Which of 11 crystals that contain tellurium has a band gap of 0.739 eV, within 0.040 eV? The band gap is calculated with HSE06 in PySCF, one candidate at a time. The geometries used here were relaxed in advance with PBEsol.

For every candidate, the mean atomic mass is already known:

```
candidate   structure  mean atomic mass (u)
Ca2TeSe        P4/mmm                  71.7
ZnCdHg2Te4      I-42m                 136.2
Hg2TeS          P-4m2                 140.2
CdHgTeSe         P3m1                 129.9
Y2TeSe2         I-4m2                  92.7
HgTe           P3_121                 164.1
BiSbTe2Se2       C2/m                 124.0
TiPbTeO2         P4mm                  82.9
Ge2SnTe3        P-3m1                 107.8
Hg2TeS           P3m1                 140.2
Cd2HgTe3        I-4m2                 134.7
```

For crystals that contain tellurium, the mean atomic mass and the band gap tend to move in opposite directions. Earlier results show that a higher mean atomic mass mostly means a smaller band gap. The search follows that hint.

First up is Cd2HgTe3, with a result of 0.847 eV. This is above the target. A candidate with a higher mean atomic mass should help, and Hg2TeS (P-4m2) has one, at 140.2 u. Its result is 0.000 eV. This is below the target. A candidate with a lower mean atomic mass should help, and ZnCdHg2Te4 has one, at 136.2 u. Its result is 0.735 eV. It lies within the tolerance, so this is the crystal that was sought. The search took three runs.